The aim was to find which of 17 crystals of space group C2 that contain antimony has a Young's modulus of 41 GPa to within 2 GPa. Candidates were calculated one after another with UPET at the PET-MAD-S 1.6 level. The following table lists the candidates together with their formation energy, taken from earlier calculations.

```
candidate      formation energy (eV/atom)
Al3Ga2InSb4P2                      -0.316
Al2Ga2SbAs3                        -0.437
Ga2In4Sb3P3                        -0.276
Cd2Sn2Sb3P                         -0.096
Al6Sb2AsP3                         -0.493
Cd2Sn2BiSb3                        -0.059
Al6SbAs2P3                         -0.577
Cd2Sn2Bi3Sb                         0.005
Al2Ga2Bi2SbP                       -0.164
Al5Sb2AsN2                         -0.525
In5Sb2AsN2                         -0.053
Cd2Si2Sb3P                         -0.042
Ga2In4Sb3As3                       -0.291
Al2In2SbAs3                        -0.415
Ga2In4Sb3As2P                      -0.287
Cd2Pb2Sb3P                          0.016
AlGa2In3Sb4P2                      -0.267
```

Candidates were selected with the help of earlier results for crystals of space group C2 that contain antimony, which show that a higher formation energy mostly coincides with a lower Young's modulus.

The search was started with Al6SbAs2P3, giving 102 GPa. This result is too high, so a crystal with a higher formation energy was chosen next: Cd2Pb2Sb3P, whose formation energy is 0.016 eV/atom. It gave 42 GPa. Since this result lies within the tolerance, the search was concluded with this crystal.